A search among crystals of space group R-3m that contain oxygen for a chosen volume per atom

This search aimed to find, among 12 crystals of space group R-3m that contain oxygen, one whose volume per atom came within 0.30 Å³ of 10.11 Å³. Each candidate was calculated in turn with PBEsol using the unnamed code.

For all candidates, the mean atomic mass had already been established. It is listed below.

```
candidate  mean atomic mass (u)
BaCaO2                     52.4
CaHgO2                     68.2
V4C3O                      32.0
CaZnO2                     34.4
NaWO2                      59.7
Sc2CO                      29.5
Mg6CuO7                    23.0
MoGeO2                     50.1
Fe4C3O                     34.4
HfNb3O8                    48.8
InCuO2                     52.6
Sr2Ir3O8                   67.7
```

The choice was guided by earlier results for crystals of space group R-3m that contain oxygen, in which a higher mean atomic mass mostly went with a larger volume per atom.

The first candidate was MoGeO2, whose volume per atom came out as 11.68 Å³. This was too high, so a crystal with a lower mean atomic mass was tried next: HfNb3O8, with a mean atomic mass of 48.8 u. It gave 10.20 Å³. This crystal met the target within the tolerance, which concluded the search after two runs.